### Which of the crystals of space group Immm had the wanted linear thermal expansion coefficient at 300 K

Which of 15 crystals of space group Immm had a linear thermal expansion coefficient at 300 K of 12.6 ×10⁻⁶/K, within 0.9 ×10⁻⁶/K? The linear thermal expansion coefficient at 300 K was calculated for one candidate at a time with PET-OMAD-S in UPET. Previous calculations supplied the starting point, namely the shear modulus of each candidate, listed here.

```
candidate,shear modulus (GPa)
TiNb2C3,151.8
ZrTi2C3,148.7
WSn3O8,74.7
Ca2CuO3,67.0
NbPd2,81.9
Ca2AgPd2,24.8
WGe3O8,117.8
Rb6TeSe2,6.0
ZrTa2C3,154.9
SiGe3O8,140.2
RbO,8.0
TaPd2,79.0
Cu2Pt,48.8
Al8Ru3Os,110.9
Ge3PbO8,76.9
```

The choice of candidates drew on a pattern seen earlier in crystals of space group Immm: where the shear modulus was higher, the linear thermal expansion coefficient at 300 K was mostly smaller.

The first candidate was Al8Ru3Os, with a linear thermal expansion coefficient at 300 K of 8.7 ×10⁻⁶/K. The value was too low, pointing to a lower shear modulus. The next candidate, NbPd2 with 81.9 GPa, gave 10.6 ×10⁻⁶/K. Joining the last two results with a straight line suggested a shear modulus near 51.4 GPa. Cu2Pt, at 48.8 GPa, was the nearest remaining choice and gave 15.2 ×10⁻⁶/K. The last two points, on a straight line, placed the target at a shear modulus of about 67.5 GPa. Among those left, Ca2CuO3 with 67.0 GPa came closest. Its result was 13.8 ×10⁻⁶/K. According to a linear estimate, the target corresponded to a shear modulus of about 82.6 GPa. The best match left was TaPd2, at 79.0 GPa, giving 9.4 ×10⁻⁶/K. A linear estimate from the last two results pointed to a shear modulus of roughly 70.3 GPa. The closest candidate left was WSn3O8 (74.7 GPa), which gave 13.2 ×10⁻⁶/K. That was close enough to 12.6 ×10⁻⁶/K, so this crystal was the one the search had been looking for. It took six runs.